# How to find the share of Sb replaced by Bi that gives Sb2Te3 (R-3m) a wanted volume per atom

Here we search for the share of Sb replaced by Bi that gives Sb2Te3 (R-3m) a volume per atom of 34.2 Å³, with a tolerance of 0.1 Å³, by running r2SCAN+D4 calculations in VASP 6.6.1. Runs are available at 0, 25, 50, 75 and 100 % and at no other settings.

The first run, at 100 %, gives 35.3 Å³. The value from the first run, made at the end of the range, is too high. The remaining settings all lie on one side, so 50 % comes next. It yields 34.2 Å³. This result is close enough to the target, so the search stops after two runs.